**Selecting from crystals of space group C2/m that contain nitrogen by mean nearest-neighbour distance**

The question here is which of the 13 crystals of space group C2/m that contain nitrogen comes to a mean nearest-neighbour distance of 2.24 Å, to within 0.01 Å. Calculations are done one candidate at a time, with r2SCAN in VASP 6.6.1. Known values of mean atomic mass for all candidates:

```
candidate	mean atomic mass (u)
ZrHfTi2N4	52.7
HfNb5N6	60.6
YScGaN3	40.9
ZrHf3N4	85.3
MgCd2C3N6	30.8
Sc2AlGa2N5	32.6
Sc2AlIn3N6	45.4
Zr3Ti2N5	43.9
Hf3Ti2MoN6	67.6
Hf2WMoN4	86.6
ZrTi2N3	38.2
HfWMo2N4	76.3
HfTi2N3	52.7
```

Earlier results for crystals of space group C2/m that contain nitrogen show that those with a higher mean atomic mass mostly have a larger mean nearest-neighbour distance, and this guided the choice of candidates.

The first candidate is Hf3Ti2MoN6, with a mean nearest-neighbour distance of 2.16 Å. Too low. Moving to a higher mean atomic mass, the search takes HfWMo2N4, at 76.3 u, which returns 2.18 Å. With the result too low, the next choice is ZrHf3N4, which has a higher mean atomic mass (85.3 u). The calculation gives 2.25 Å. This crystal meets the target within the tolerance, and the search finished after three runs.